**Tuning Si4Ge7Sn3 (R3m) to a wanted mean nearest-neighbour distance by varying the biaxial strain in the (0001) plane**

To find the biaxial strain in the (0001) plane that brings the mean nearest-neighbour distance of Si4Ge7Sn3 (R3m) to 2.474 Å (within 0.001 Å), I ran a series of PET-MAD-S 1.6 calculations with UPET. The settings available are -1.6, -0.8, 0, +0.8 and +1.6 %. No other values can be run.

The first run, at 0 %, gives 2.470 Å.
The value so far is too low. Since stretching a crystal usually moves its atoms apart, the next setting to try is +0.8 %, and that gives 2.475 Å.
That is within the tolerance, so the search stops here.
For exactly 2.474 Å, interpolation between the runs gives about +0.640 %.